## Looking through crystals that contain aluminium for the right elastic constant C44

To find which of 10 crystals that contain aluminium has an elastic constant C44 within 5.00 GPa of 22.99 GPa, I calculated the candidates in turn with PET-MAD-S 1.6, using UPET 0.3.1. From earlier calculations, the volume per atom of each candidate is already known:

```
candidate    structure  volume per atom (Å³)
Al3Ga3Sb5As       P3m1                  28.1
Al3B2As2P3         R3m                  17.8
TiAl5            P-3m1                  16.2
Nb4Al2CN         P-3m1                  14.3
AlAuN2             R3m                  12.5
AlGaTlSb3         P3m1                  31.8
AlGa4BN6          P3m1                  10.3
AlWN2         P6_3/mmc                   9.3
GaAlAs2           P3m1                  22.9
Al5In2As5P2        R3m                  23.7
```

From what we already know about crystals that contain aluminium, a lower elastic constant C44 usually comes with a larger volume per atom. That guided the next pick.

I began with Al3B2As2P3 and found an elastic constant C44 of 55.44 GPa.

The result exceeded the target, and a candidate with a larger volume per atom was chosen, GaAlAs2 at 22.9 Å³. This gave 32.46 GPa.

Joining the last two results with a straight line, I expected the target at a volume per atom of roughly 25.0 Å³. So I took Al5In2As5P2 (23.7 Å³) and got 32.32 GPa.

Too high. Next I took Al3Ga3Sb5As, whose volume per atom is larger (28.1 Å³), and got 25.56 GPa.

So this is the crystal I was looking for, and I stopped after four runs.